The target is an estimated Vickers hardness of 3.4 GPa, within 0.1 GPa, among 14 crystals that contain arsenic. Each candidate is calculated separately with PET-OMAD-S+D3(BJ) in UPET 0.3.1. Earlier calculations supply the following values of volume per atom:

```
candidate        structure  volume per atom (Å³)
Al6SbAsP4               Cm                  21.5
Al6GaAs6P             Imm2                  21.9
InAs           zinc blende                  27.4
Ga2In3As5             Imm2                  25.1
AlGa7In4As6P6           P1                  22.4
Al2SbAs               P3m1                  25.1
Al5AsP4                R3m                  20.4
Al7Sb2As5              R3m                  23.8
Al5Ga2In3As10           Pm                  23.6
AlGaIn4As6            P3m1                  25.6
Ga5SbAs4                Cm                  23.0
In6Sb2AsP3            P31m                  27.8
Al2BSbAs2            I-4m2                  20.8
B4AsN3               P-43m                   7.6
```

In earlier results for crystals that contain arsenic, volume per atom and estimated Vickers hardness mostly move in opposite directions, a larger volume per atom coming with lower values of estimated Vickers hardness. The next candidate is chosen accordingly. First comes Al7Sb2As5, which gives 4.8 GPa. The value is too high, so Ga2In3As5 is tried next for its larger volume per atom of 25.1 Å³. It gives 4.2 GPa. Linear estimate from the last two results: a volume per atom of about 26.8 Å³. Next is InAs, nearest at 27.4 Å³, giving 3.8 GPa. This is more than the target, which points toward a larger volume per atom. In6Sb2AsP3, with 27.8 Å³, gives 3.4 GPa. This crystal is the one looked for, found after four runs.